Target density for NbMo5N6 (C2/m): search over strain along [001] under uniaxial stress

Calculations with r2SCAN in VASP 6.6.1 are used to determine the strain along [001] under uniaxial stress at which the density of NbMo5N6 (C2/m) equals 8.82 g/cm³, within 0.01 g/cm³. Calculations are available only at the following settings: -3, -1.5, 0, +1.5 and +3 %.

Starting at -3 %, the calculation returns 9.10 g/cm³. It is known that stretching a crystal usually lowers its density. As the value was too high, the search moved to 0 %, and the result was 8.96 g/cm³. From a straight line through the two latest runs, the target lies at about +3.0 %. The nearest setting available is +3 %. It gives 8.82 g/cm³. This lies within the tolerance of the target value, and the search ends here.